The target is a basal-plane product of resistivity and mean free path of 12.125 ×10⁻¹⁶ Ω m², with a tolerance of 0.400 ×10⁻¹⁶ Ω m². The candidates are 12 crystals that contain nitrogen. The basal-plane product of resistivity and mean free path comes from PBE calculations in VASP, one crystal at a time. Earlier calculations give the Fermi velocity of each candidate. They are listed below.

```
candidate        mean Fermi velocity (×10⁵ m/s)
WMoN (R3m)                                 3.88
CrWN2 (P3m1)                               2.69
TaNbCN (R3m)                               7.71
Ba2N (R-3m)                                2.81
Ti2CN (R-3m)                               5.87
Hf2CN (P4/mmm)                             8.98
HfNbCN (P4/mmm)                            7.69
NbCrCN (R3m)                               4.01
Zr2CN (P4/mmm)                             7.90
TiNbCN (R3m)                               6.15
Hf2CN (R-3m)                               8.93
ZrCrCN (R3m)                               3.24
```

Within crystals that contain nitrogen, the basal-plane product of resistivity and mean free path is mostly smaller where the Fermi velocity is higher. Earlier results show this trend. It guides which candidate comes next.

The first run is for WMoN. Its basal-plane product of resistivity and mean free path is 9.729 ×10⁻¹⁶ Ω m². Too low. Ba2N is chosen next for its lower Fermi velocity of 2.81 ×10⁵ m/s. The result is 25.227 ×10⁻¹⁶ Ω m². The result is above the target. The next candidate should have a higher Fermi velocity. ZrCrCN, at 3.24 ×10⁵ m/s, gives 12.384 ×10⁻¹⁶ Ω m². This crystal is the match. The search took three runs.